# A crystal among crystals of space group P-3m1 that contain oxygen with the target band gap

Here is how I searched 8 crystals of space group P-3m1 that contain oxygen for a band gap of 2.72 eV, to within 0.04 eV. Each candidate was calculated separately with revTPSS in VASP. Before these calculations I had relaxed the crystal structures with r2SCAN. For guidance I used the known mean atomic mass of each candidate, given in this table.

<table>
<tr><th>candidate</th><th>mean atomic mass (u)</th></tr>
<tr><td>Ba3SrNb2O9</td><td>55.29</td></tr>
<tr><td>Ba3HfTi2O9</td><td>55.35</td></tr>
<tr><td>Ba3Nb2ZnO9</td><td>53.81</td></tr>
<tr><td>Nb3SnPb2O9</td><td>63.72</td></tr>
<tr><td>YScGa2O6</td><td>36.93</td></tr>
<tr><td>Hf3SnPb2O9</td><td>80.84</td></tr>
<tr><td>ScGa2InO6</td><td>39.52</td></tr>
<tr><td>Mg2ZnO3</td><td>27.00</td></tr>
</table>

I chose with one rule in mind: for crystals of space group P-3m1 that contain oxygen, earlier results show the mean atomic mass and the band gap mostly move in opposite directions, so a higher mean atomic mass points to a smaller band gap.

The first crystal I calculated was Mg2ZnO3, which gave 3.16 eV. The result exceeded the target, and a candidate with a higher mean atomic mass was chosen, ScGa2InO6 at 39.52 u. This gave 2.27 eV. A linear estimate from the two latest results gives a mean atomic mass near 33.19 u. I picked YScGa2O6, whose mean atomic mass of 36.93 u is closest, and found 2.77 eV. After three runs, I have to stop the search without a match. Going by the results so far and the rule I used to pick candidates, the crystal we want should have a mean atomic mass between 36.93 u and 39.52 u, but none of the candidates I haven't tried yet falls in that range. The closest I got was YScGa2O6's, at 2.77 eV.